At what biaxial strain in the (001) plane does FeNiB (Ima2) get a maximum atomic spin moment of 1.93 μB, within 0.01 μB? Calculations with PBEsol in VASP answer that. The available runs are at 0, +1.2, +2.4 and +3.6 %, and computing at any other setting was not possible.

Starting at 0 %, the result is 1.83 μB. With the first run at the end of the range already too low, the search could only move one way. Running +1.2 % gave 1.86 μB. The last two results, joined by a straight line, hit the target at roughly +4.0 %. So next is +3.6 %, giving 1.93 μB. That is within tolerance of the target, so the search stops here.